Among 11 crystals that contain selenium, which one reaches a longitudinal speed of sound of 4.7 km/s within 0.1 km/s? Stillinger-Weber calculations in LAMMPS 22 Jul 2025 test one candidate at a time. The table gives the mean nearest-neighbour distance of the candidates, known from earlier calculations.

```json
[
  {"candidate": "Zn3Cd2TeSe4 (Imm2)", "mean nearest-neighbour distance (Å)": 2.53},
  {"candidate": "Cd2Hg2SeS3 (P3m1)", "mean nearest-neighbour distance (Å)": 2.54},
  {"candidate": "Cd2Hg2Te3Se (R3m)", "mean nearest-neighbour distance (Å)": 2.73},
  {"candidate": "Zn3TeSe2 (Imm2)", "mean nearest-neighbour distance (Å)": 2.49},
  {"candidate": "Zn3CdHgSe5 (Imm2)", "mean nearest-neighbour distance (Å)": 2.50},
  {"candidate": "Cd6Se5S (P31m)", "mean nearest-neighbour distance (Å)": 2.58},
  {"candidate": "Zn4CdTe4Se (Imm2)", "mean nearest-neighbour distance (Å)": 2.59},
  {"candidate": "Cd2TeSe (P-4m2)", "mean nearest-neighbour distance (Å)": 2.68},
  {"candidate": "ZnHg3Te2Se2 (Pm)", "mean nearest-neighbour distance (Å)": 2.62},
  {"candidate": "Zn4HgTeSe4 (Imm2)", "mean nearest-neighbour distance (Å)": 2.50},
  {"candidate": "Zn4Te2SeS (P1)", "mean nearest-neighbour distance (Å)": 2.47}
]
```

Among crystals that contain selenium, a larger mean nearest-neighbour distance has mostly gone with a lower longitudinal speed of sound in earlier results, and the search uses this as a guide.

Starting with Cd6Se5S, the result is 4.2 km/s.

Too low, so the search moves to a smaller mean nearest-neighbour distance. The choice is Zn3CdHgSe5, with 2.50 Å, which gives 3.9 km/s.

This goes against the rule of thumb: the value for Zn3CdHgSe5 lies further from the target. Other factors besides the mean nearest-neighbour distance play a part. To raise the result, a crystal with a smaller mean nearest-neighbour distance is taken: Zn4Te2SeS (2.47 Å). Its result is 4.9 km/s.

A linear estimate from the last two results points to a mean nearest-neighbour distance of about 2.48 Å. The closest remaining candidate is Zn3TeSe2, at 2.49 Å, which gives 4.7 km/s.

Its result meets the target of 4.7 km/s within the tolerance, and the search among the crystals ends.